We searched 9 crystals that contain zinc for one with a minimum direct gap of 2.17 eV, to within 0.10 eV. Candidates were calculated one after the other with PBEsol in VASP 6.6.1. The table below gives the formation energy for each candidate, as obtained in earlier calculations.

| candidate | formation energy (eV/atom) |
|---|---|
| ZnAl2O4 (spinel) | -2.737 |
| CaZnO2 (P-6m2) | -2.089 |
| Zn4Te3Se (Pm) | -0.446 |
| Zn3CdSe4 (P-4m2) | -0.629 |
| Zn2NCl (P-4m2) | -0.154 |
| Zn3BeS4 (P-43m) | -0.869 |
| ZnBeSi2As4 (I-42m) | -0.160 |
| MgZn2BeTe4 (P3m1) | -0.443 |
| SrZnF4 (P4/mmm) | -2.977 |

Among crystals that contain zinc, a higher formation energy mostly goes with a smaller minimum direct gap, according to earlier results. This guides which candidate to try next.

A first calculation for Zn3CdSe4 gives 0.94 eV. Since the result is too low, we moved to a lower formation energy and calculated CaZnO2 (-2.089 eV/atom), obtaining 1.17 eV. This is below the target, so we turned to SrZnF4, whose formation energy of -2.977 eV/atom is lower. Its result is 4.12 eV. Since the result is too high, we moved to a higher formation energy and calculated ZnAl2O4 (-2.737 eV/atom), obtaining 3.97 eV. We ended the search at this point. Both the values obtained so far and the rule used to pick candidates indicate that the wanted crystal should have a formation energy between -2.737 eV/atom and -2.089 eV/atom. No candidate left untried lies in this window. The nearest value came from CaZnO2 (1.17 eV).